A band gap of 1.025 eV, within 0.030 eV, is the target for a search among 9 crystals of space group Cm. Each candidate is calculated in turn with mBJ in VASP. All structures had previously been relaxed using PBE+D3(BJ).

The table below lists the known mean atomic mass of each candidate.

<table>
<tr><th>candidate</th><th>mean atomic mass (u)</th></tr>
<tr><td>Hf2SiGeTe8</td><td>123.2</td></tr>
<tr><td>WMoSe2S2</td><td>83.6</td></tr>
<tr><td>Sn3Se2S4</td><td>71.4</td></tr>
<tr><td>Cd2AsPTe6</td><td>109.6</td></tr>
<tr><td>InBi2SbTeSe5</td><td>117.7</td></tr>
<tr><td>BiSb3Te4S2</td><td>114.9</td></tr>
<tr><td>InBi2SbTe4Se2</td><td>132.3</td></tr>
<tr><td>InBi2SbTe3Se3</td><td>127.4</td></tr>
<tr><td>InBi2SbTe6</td><td>142.0</td></tr>
</table>

Earlier results for crystals of space group Cm show that those with a higher mean atomic mass mostly have a smaller band gap. For crystals of space group Cm, this is used to guide the choice.

The search starts with BiSb3Te4S2, which gives 0.271 eV. With the result too low, Sn3Se2S4 is calculated next, as its mean atomic mass of 71.4 u is lower. The value obtained is 1.592 eV. A straight-line estimate through the last two results gives a mean atomic mass of about 90.1 u. The nearest remaining candidate, WMoSe2S2 at 83.6 u, yields 0.929 eV. For the target of 1.025 eV, the mean atomic mass of the wanted crystal is placed between 71.4 u and 83.6 u by the results so far and the search rule. No remaining candidate was found in this range. Of the three runs made, the closest result was given by WMoSe2S2, at 0.929 eV.